The question is what strain along [001] under uniaxial stress brings the volume per atom of HfN (rock salt) to 11.628 Å³, give or take 0.007 Å³. It is settled by SevenNet-0 calculations in SevenNet. Calculations are limited to -3, -2, -1 and 0 %.

A first run is made at 0 %. It gives 11.676 Å³. -1 % is tried next because the value so far is too high and stretching a crystal usually gives it more volume. The result is 11.623 Å³. That meets the target of 11.628 Å³ within the tolerance, so no further runs are needed.